Which pressure puts the minimum direct gap of Mg2ZnCdO4 (P4/mmm) where I want it

Question for this entry: at which pressure does the minimum direct gap of Mg2ZnCdO4 (P4/mmm) come to 2.32 eV (within 0.03 eV)? I answer it with PBEsol runs in FLEUR. The settings open to me are 0, 3, 6 and 12 GPa, and nothing else.

The first run, at 0 GPa, gives 2.24 eV. My starting point was already at the end of the range, and the result there was too low. That leaves only one direction to go, so the next run was 3 GPa, which gave 2.37 eV. I have to stop without a match. The target of 2.32 eV falls between the results for 0 GPa and 3 GPa, and no setting lies between those two. Neither result is close enough. 3 GPa comes nearest, at 2.37 eV. Interpolating linearly, the target would be reached at about 1.8 GPa.